### Adjustment of pressure to a target density in SrO (CsCl type)

Calculations with r2SCANh, carried out in VASP 6.6.1, are used to find the pressure at which SrO (CsCl type) has a density of 6.45 g/cm³, to within 0.04 g/cm³. At settings other than 0, 5, 10, 15 and 20 GPa, no runs could be done.

The first run, at 0 GPa, gives 5.75 g/cm³. The current result is too low, and pressure raises the density. This fixes the side on which the next setting is chosen. At 5 GPa the calculation gives 6.01 g/cm³. A straight line through the last two runs reaches the target at about 13.5 GPa. The nearest available setting is 15 GPa, which gives 6.44 g/cm³. This lies within the tolerance, and the search ends after three runs.